## Which of the crystals of space group I-42m that contain sulfur has the wanted transverse speed of sound

Among 10 crystals of space group I-42m that contain sulfur, we looked for one with a transverse speed of sound of 2.195 km/s, allowing 0.040 km/s, and evaluated the candidates one by one with MACE-MPA-0 in MACE 0.3.16. The table gives the known mean atomic mass of every candidate.

| candidate | mean atomic mass (u) |
|---|---|
| Mg2AlAgS4 | 39 |
| GaCd2AgS4 | 66 |
| MnAg2SnS4 | 65 |
| LiMg2InS4 | 37 |
| GaCu2BS4 | 42 |
| AlGaAg2S4 | 55 |
| Mg2AlCuS4 | 33 |
| KLi2PS4 | 27 |
| Cu2ZnSnS4 | 55 |
| Mg2ScCuS4 | 36 |

For crystals of space group I-42m that contain sulfur, earlier results show a lower transverse speed of sound mostly where the mean atomic mass is higher, so this trend guides the search.

The first candidate is MnAg2SnS4, whose transverse speed of sound comes out as 1.704 km/s. This is too low, so we turned to a crystal with a lower mean atomic mass: AlGaAg2S4, whose mean atomic mass is 55 u, gives 2.199 km/s. With this the target of 2.195 km/s is met within the tolerance, and this crystal is the answer.